Target: a mean nearest-neighbour distance of 1.630 Å for RbC8 (P6/mmm), within 0.002 Å, set by biaxial strain in the (0001) plane. Runs use PBEsol in GPAW. The accessible settings are limited to -2, -1, 0, +1 and +2 %.

First run: 0 %, with 1.618 Å. The current value is too low. It is known that stretching a crystal usually moves its atoms apart, so the search moves to +2 % and obtains 1.641 Å. A linear estimate from the last two runs puts the target near +1.0 %. The closest setting available is +1 %, which gives 1.629 Å. The target 1.630 Å is met within the tolerance, which ends the search after three runs.